**Search over share of C replaced by Ge for a chosen mean nearest-neighbour distance of Si2C (Pm)**

This section looks for the share of C replaced by Ge that gives Si2C (Pm) a mean nearest-neighbour distance of 2.11 Å, within 0.02 Å. All runs use PBEsol in VASP. Calculations are available only at 0, 25, 50, 75 and 100 %.

At 75 %, the first run gives 2.23 Å.

This value is too high. One run does not show which way to go. A second run is therefore made at 25 %. It gives 1.98 Å.

A straight line through the last two runs reaches the target at about 51 %. The nearest available setting is 50 %. It gives 2.11 Å.

The target of 2.11 Å is reached within the tolerance. The search ends after three runs.

Below, each run appears as one row. The rows follow the order in which the runs were made.

| share replaced (%) | mean nearest-neighbour distance (Å) |
|---|---|
| 75 | 2.23 |
| 25 | 1.98 |
| 50 | 2.11 |